### Which pressure gives the target minimum direct gap in ScZnInO4 (R3m)

At which pressure does the minimum direct gap of ScZnInO4 (R3m) reach 3.43 eV, to within 0.01 eV? Calculations with mBJ in VASP answer this. Relaxation of the structures was done first, with PBEsol. The choice is restricted to 0, 2, 4 and 8 GPa.

First run at 0 GPa: the result is 3.39 eV.

Since the first run sat at the edge of the available settings and its value was too low, the remaining settings all lie on one side. Of these, 2 GPa is tried next and gives 3.43 eV.

2 GPa is the answer, with 3.43 eV. In total the search used two runs.